### Screening crystals of three elements for a target minimum direct gap

You want to know which of 12 crystals of three elements comes to a minimum direct gap of 4.24 eV, give or take 0.10 eV. I work through them one at a time with HSE06@PBE in GPAW. The geometries are those relaxed with PBE, a separate step with another method. The table below lists the mean atomic mass of each candidate, which is already known.

```
candidate	structure	mean atomic mass (u)
CdSnO3	Pnma	55.82
ZnCd3Se4	Cm	89.81
K5LiS6	Amm2	32.90
CaAs2O6	P-31m	31.77
ZrSi3O8	P2/m	25.29
NaNbO3	cubic perovskite	32.78
CaLu2S4	spinel	74.04
MgZrF6	Fm-3m	28.69
Ga6AsP5	R3	54.01
Na4P3Br3	Imm2	42.46
MgGa2O4	spinel	32.54
NbSbO5	Cc	42.09
```

I let earlier results for crystals of three elements guide the choice. In those, the minimum direct gap is mostly smaller where the mean atomic mass is higher.

I start with Ga6AsP5, which gives 1.87 eV. The result falls short, so a crystal with a lower mean atomic mass comes next. For CaAs2O6 (31.77 u) I get 5.32 eV. A straight line through the last two results puts the target at a mean atomic mass of about 38.73 u. Of the crystals left, NbSbO5 comes nearest (42.09 u), and it gives 3.78 eV. Since the result lies below the target, I pick NaNbO3, whose mean atomic mass is lower at 32.78 u. It gives 4.25 eV. This meets the target 4.24 eV within the tolerance, and the search ends with this crystal.